We seek the biaxial strain in the (001) plane at which Cr2Mo5 (Fmmm) has a volume per atom of 14.547 Å³. A deviation of 0.020 Å³ is accepted. The volume per atom is calculated with PBEsol, using VASP. Only the settings -1, 0, +1 and +2 % can be computed. Values between them are not available.

We begin at 0 %. The result is 14.263 Å³. The current value is too low. We recall that stretching a crystal usually gives it more volume. This points to +1 % as the next setting, and the calculation gives 14.408 Å³. On a linear estimate, the target lies at about +2.0 %. The nearest setting we can use is +2 %. There the value is 14.545 Å³. The result is close enough to 14.547 Å³. The search is complete after three runs.